**Finding the strain along [100] under uniaxial stress that gives SiGe2Pb (Pmm2) the mean nearest-neighbour distance we want**

To find the strain along [100] under uniaxial stress at which the mean nearest-neighbour distance of SiGe2Pb (Pmm2) comes to 2.567 Å (within 0.001 Å), I did a series of rev-vdW-DF2 calculations with VASP. Only 0, +1.5, +3 and +4.5 % are available as settings for these runs.

I started at 0 %, which gave 2.551 Å. With the current value too low, and given that stretching a crystal usually moves its atoms apart, the sensible next step was +1.5 %. It produced 2.559 Å. The last two runs, joined by a straight line, point to roughly +3.0 %. I used +3 %, the closest available, and it gave 2.567 Å. This lands close enough to the target of 2.567 Å, and the search ended after three runs.